The in-plane stress of Ba6GeTeN2 (P-6m2) is to reach −0.29 GPa, within 0.06 GPa, by a suitable choice of biaxial strain in the (0001) plane. Calculations with PBE in VASP find it. Only the settings -1, -0.5, +0.5 and +1 % can be used for runs.

A first run at +1 % yields 0.59 GPa. So far the result is too high, and more stretching needs more tensile stress. This points to +0.5 %, which gives 0.30 GPa.

A linear estimate gives about −0.52 %. The nearest setting that can be run is −0.5 %. It gives −0.32 GPa. Close enough to −0.29 GPa, within the tolerance. Done.